Screening crystals of space group I4/mmm for a given elastic constant C11

Aim: among 14 crystals of space group I4/mmm, find one with an elastic constant C11 of 131.62 GPa (tolerance 20.00 GPa). Each candidate is calculated in turn with PET-OMat-S, using UPET 0.3.1.

Table of mean nearest-neighbour distances for the candidates, taken from earlier calculations:

\begin{tabular}{lr}
\hline
candidate & mean nearest-neighbour distance (Å) \\
\hline
Al2Co & 2.5046 \\
Ta2WC3 & 2.2006 \\
TiNbAl2 & 2.8301 \\
TiW2 & 2.7248 \\
Li3BrCl2 & 2.5356 \\
K5Cd2As3 & 3.2162 \\
Al3Sb & 2.9001 \\
Al2Ni5Cu & 2.5085 \\
TiNb2CN2 & 2.1389 \\
GaRu3 & 2.6500 \\
Ti2Nb3N5 & 2.1541 \\
LaMnBiAs & 2.8939 \\
Zr2Hf3N5 & 2.2547 \\
AlCo2Cu2 & 2.4540 \\
\hline
\end{tabular}

Guide for the search: among crystals of space group I4/mmm, the mean nearest-neighbour distance and the elastic constant C11 have mostly moved in opposite directions in earlier results, a larger mean nearest-neighbour distance going with a lower elastic constant C11.

Run 1: Zr2Hf3N5, with an elastic constant C11 of 414.38 GPa.

Since the last result is too high, tried TiW2 (a larger mean nearest-neighbour distance, 2.7248 Å) and got 309.95 GPa.

The value is too high, so the next pick has a larger mean nearest-neighbour distance. Al3Sb, with 2.9001 Å, gives 66.26 GPa.

A straight line through the last two results puts the target at a mean nearest-neighbour distance of about 2.8531 Å. Nearest of those left is TiNbAl2, at 2.8301 Å, and it gives 177.60 GPa.

Linear estimate from the last two results: target near a mean nearest-neighbour distance of 2.8590 Å. Closest remaining candidate is LaMnBiAs (2.8939 Å). Result: 113.08 GPa.

Match found: this is the crystal that was looked for. Search closed.